**Search among crystals that contain iron for a given density**

Goal: a density of 8.1 g/cm³, within 0.3 g/cm³, among 13 crystals that contain iron. One candidate per run, calculated with r2SCAN in VASP.

Candidates and their known mean atomic mass:

```
candidate            mean atomic mass (u)
FePd (P4/mmm)                        81.1
FePt (CsCl type)                    125.5
InFe6Si (R-3m)                       59.7
TiFe2Sn (Heusler)                    69.6
FeGePb (Ima2)                       111.9
Fe2CoPt (P-6m2)                      91.4
AlGaFe2Co4 (P4/mmm)                  55.5
FeNiCu5Pt (Amm2)                     78.4
FeW3 (Fm-3m)                        151.8
Fe3B (Pnma)                          44.6
FeO (rock salt)                      35.9
FeH2SO5 (C2/c)                       18.9
FeCoNi2B4 (Pm)                       34.4
```

For crystals that contain iron, the density is mostly higher where the mean atomic mass is higher, according to earlier results. The next candidate is chosen on this basis.

FeGePb comes first and gives 9.8 g/cm³. Next, with a lower mean atomic mass: Fe2CoPt (91.4 u), giving 11.7 g/cm³. Fe2CoPt runs against the heuristic: its result lies further from the target. Other factors than mean atomic mass matter, so the search continues. Next, with a lower mean atomic mass: AlGaFe2Co4 (55.5 u), giving 8.1 g/cm³. The search stops here, since this crystal matches 8.1 g/cm³.